**Matching a target work function within films with (001) faces that contain silver**

Among 13 films with (001) faces that contain silver we look for a crystal whose work function is 3.8 eV to within 0.1 eV. Each candidate is calculated separately with PBEsol, using the unnamed code. Earlier calculations have already determined the mean nearest-neighbour distance of each candidate. These values are listed here.

\begin{tabular}{lrrr}
\hline
candidate & crystal structure & film & mean nearest-neighbour distance (Å) \\
\hline
In5Ag2(001) & – & 7 Å, In at the surface & 2.92 \\
Cu2Ag2PdSn(001) & – & 13 Å, Pd at the surface & 2.66 \\
CuAgSn(001) & I4/mmm & 13.3 Å & 2.69 \\
Ti2Ag3(001) & – & 10 Å, Ti at the surface & 2.85 \\
Cu2AgSn(001) & Cmcm & 6.6 Å & 2.68 \\
V8Ag5Pd5(001) & – & 7 Å, Ag at the surface & 2.50 \\
Zr2Ag(001) & – & 12 Å, Zr at the surface & 2.96 \\
In3Ag2Au2(001) & – & 7 Å, Au at the surface & 2.73 \\
In3Ag2Sn2(001) & – & 7 Å, Sn at the surface & 2.93 \\
Al2In3Ag2(001) & – & 7 Å, Al at the surface & 2.83 \\
InCu2Ag2Sn(001) & – & 13 Å, In at the surface & 2.68 \\
AlAg8(001) & I4/mmm & 4.1 Å & 2.75 \\
Al2Co3Ag(001) & – & 12 Å, Ag at the surface & 2.44 \\
\hline
\end{tabular}

For films with (001) faces that contain silver, earlier results suggest that a larger mean nearest-neighbour distance usually comes with a smaller work function, so the choice follows that trend.

1. For CuAgSn(001), chosen first, the result is 4.5 eV.
2. This is too high, so a crystal with a larger mean nearest-neighbour distance is taken next: Zr2Ag(001), with 2.96 Å. It gives 3.8 eV.

Since this value is within the tolerance of the target, the crystal is the one sought, found after two runs.